Finding the biaxial strain in the (100) plane that gives Hf2TiCrN4 (Pmm2) the wanted maximum atomic spin moment

In this exercise, the biaxial strain in the (100) plane is varied until the maximum atomic spin moment of Hf2TiCrN4 (Pmm2) lies within 0.008 μB of 2.776 μB. The maximum atomic spin moment is calculated with r2SCAN in VASP. The crystal structures were relaxed beforehand with PBEsol, a different method from the one used for these values. For this exercise, the available settings are limited to -1.6, -0.8, 0, +0.8 and +1.6 %.

A first calculation at 0 % yields 2.740 μB. This is too low, and a single run does not show which way to go, so a second run is made at +1.6 %. It gives 2.810 μB.

Next, a linear estimate from the last two runs gives about +0.82 %, so the run is made at +0.8 %. It gives 2.776 μB. Since this is within the tolerance, no further runs are needed. In total the search took three runs.

The table below lists every run described above, in the order in which they were made.

```
strain (%)	max. spin moment of an atom (μB)
0	2.740
1.6	2.810
0.8	2.776
```